**Finding the biaxial strain in the (0001) plane that gives Fe2SiGe (P-6m2) the wanted density**

The question was at which biaxial strain in the (0001) plane the density of Fe2SiGe (P-6m2) comes to 6.63 g/cm³, within 0.01 g/cm³. I answered it by calculations with PBEsol in the unnamed code. Please keep in mind that the runs are restricted to 0, +1, +2 and +3 %.

The calculation at 0 %, the first of the series, gave 6.72 g/cm³. With the result too high, I relied on the fact that stretching a crystal usually lowers its density. That points towards +2 %, which gave 6.54 g/cm³. Drawing a straight line through the last two results, one arrives at about +1.0 %. The closest setting available is +1 %, and it gave 6.63 g/cm³. As this is within the tolerance, no further runs were needed. The search took three runs in total.